### AlP (zinc blende): share of P replaced by As required for a specified lattice parameter a

Target: a lattice parameter a of 5.6332 Å for AlP (zinc blende), within 0.0100 Å. Setting varied: share of P replaced by As. Each run is calculated with PBEsol in GPAW 26.7.0. The workflow accepts 0, 25, 50, 75 and 100 % as settings and no others.

The first run, at 25 %, gives 5.5270 Å. The value is below the target, and the direction is not yet known. A second run is made at 75 %, giving 5.6313 Å. The target of 5.6332 Å is met within the tolerance after two runs.